For MgZnO2 (R-3m), the question is which biaxial strain in the (11-20) plane gives an in-plane stress of -2.702 GPa within 0.500 GPa. It is answered with PBEsol calculations, run in VASP 6.6.1. The choice is limited to -1.5, -0.75, +0.75 and +1.5 %, since these are the only settings at which runs can be made.

The first run, at +0.75 %, gives 2.522 GPa. Here the value is too high, and more stretching needs more tensile stress. This points to -0.75 % as the next setting, which yields -2.627 GPa. This is within the tolerance of the target, so the search ends after two runs.